Tuning the lattice parameter a of ZnSiO3 (R-3) by share of Si replaced by Sn

The lattice parameter a of ZnSiO3 (R-3) is to be brought to 4.83 Å, within 0.01 Å, by choosing the share of Si replaced by Sn. The calculations use UPET 0.3.1 with PET-OMat-S+D3(BJ). Calculations can be done at 0, 7.14, 12.5 and 25 % and at no other setting.

Starting at 25 %, the result is 4.94 Å.

A value that is too high at the outermost setting leaves a single direction open. The search therefore continues with 12.5 % and obtains 4.86 Å.

A straight line through the two latest results crosses the target near 7.8 %. The closest available setting is 7.14 %, and it yields 4.83 Å.

This is within the tolerance, and the search ends.